This problem asks for the pressure that brings the mean nearest-neighbour distance of Nb4VSe8 (P6_3/mmc) to 2.509 Å, within 0.003 Å. Each run is a PBEsol calculation in the unnamed plane-wave code. Calculations can be carried out only at the following settings: 0, 2, 4 and 8 GPa.

A first run is made at 0 GPa. It gives 2.526 Å.

With the value too high, the choice of the next setting follows from physics: pressure usually brings the atoms closer together. The run at 4 GPa gives 2.497 Å.

The straight line through the two most recent results meets the target at roughly 2.3 GPa. At 2 GPa, the nearest setting available, the result is 2.510 Å.

This lies within the tolerance of the target value, and no further runs are needed.